## Finding a crystal with a chosen volume per atom among crystals that contain magnesium

There are 11 crystals that contain magnesium to choose from. We look for one with a volume per atom of 13.345 Å³, within 0.800 Å³. The volume per atom is calculated with LDA in VASP 6.6.1, one candidate at a time. Each candidate comes with a known mean atomic mass. Here are the values.

| candidate | mean atomic mass (u) |
|---|---|
| SrMg4Hf (P-6m2) | 60.56 |
| MgHfO3 (P4mm) | 50.16 |
| MgB2 (P6/mmm) | 15.31 |
| Mg5Au (R32) | 53.08 |
| Mg2Hg2Te2SeS (Pmm2) | 102.00 |
| Mg4PbSe5 (Imm2) | 69.93 |
| Cs8Mg4Sb3AsI4 (P1) | 105.42 |
| MgZn4O5 (I-4m2) | 36.58 |
| MgSiSb2 (R3m) | 73.98 |
| Mg2SiGeN4 (P2_1) | 25.67 |
| MgZn3HgS5 (R3m) | 58.13 |

Among crystals that contain magnesium, a higher mean atomic mass mostly goes with a larger volume per atom. This is known from earlier results. It guides the choice of candidates.

The first candidate is MgZn4O5. Its volume per atom comes out as 11.434 Å³. This is too low. So we pick a crystal with a higher mean atomic mass: MgHfO3, with 50.16 u. It gives 13.107 Å³. The tolerance is met. We have found the crystal we were looking for.